This section searches 8 crystals that contain oxygen for an effective hole mass of 0.57 mₑ, with a tolerance of 0.05 mₑ. Each candidate is calculated in turn with LDA using CP2K 2026.2. The crystal structures used in these calculations had previously been relaxed with PBE. For each candidate, the minimum direct gap is known from earlier calculations and is given below.

```
candidate,structure,minimum direct gap (eV)
Si2N2O,Cmc2_1,5.7
ZrTiZn2O6,R3,3.2
YScAl2O6,P-3m1,4.0
Mg3Zn5O8,Imm2,1.5
Cu3AgO2,R-3m,0.7
AlGa3O6,R3,3.0
MgI2O6,P2_1,3.2
ScInO3,R-3,3.1
```

The choice of candidates is guided by earlier results for crystals that contain oxygen, in which a larger minimum direct gap mostly coincides with a larger effective hole mass.

Starting with ZrTiZn2O6, the effective hole mass is found to be 1.58 mₑ. Too high a value calls for a smaller minimum direct gap, so Cu3AgO2 (0.7 eV) follows. It gives 0.55 mₑ. This is the crystal that was looked for, and the search ends.